## A search among crystals of space group P-6m2 that contain oxygen for a given Young's modulus

To identify which of 11 crystals of space group P-6m2 that contain oxygen has a Young's modulus of 178.22 GPa, within 6.00 GPa, candidates are calculated singly with SevenNet-0 in SevenNet.

Values of formation energy for all candidates are available from previous calculations:

<table>
<tr><th>candidate</th><th>formation energy (eV/atom)</th></tr>
<tr><td>ScAlBi2O6</td><td>-2.16</td></tr>
<tr><td>Sc2AlGaO6</td><td>-3.02</td></tr>
<tr><td>Tl2AgAuO4</td><td>-0.50</td></tr>
<tr><td>GaInBi2O6</td><td>-1.44</td></tr>
<tr><td>YSc2AlO6</td><td>-3.25</td></tr>
<tr><td>LuYSc2O6</td><td>-3.59</td></tr>
<tr><td>TaInO2</td><td>-1.78</td></tr>
<tr><td>Nb2CO</td><td>-0.88</td></tr>
<tr><td>Ca2ZnO3</td><td>-2.35</td></tr>
<tr><td>In2CdSnO6</td><td>-1.34</td></tr>
<tr><td>Na2LiSbO4</td><td>-1.36</td></tr>
</table>

The choice of candidates follows a trend seen in earlier results for crystals of space group P-6m2 that contain oxygen, where a higher formation energy mostly goes with a lower Young's modulus.

1. Candidate 1 is In2CdSnO6, and the result is 53.48 GPa.
2. Too low. Moving to a lower formation energy, the next candidate is YSc2AlO6 (-3.25 eV/atom), with a result of 141.27 GPa.
3. The value lies below the target, so LuYSc2O6, whose formation energy is lower at -3.59 eV/atom, is calculated next. It gives 175.20 GPa.

This lies inside the tolerance, which identifies this crystal as the one sought.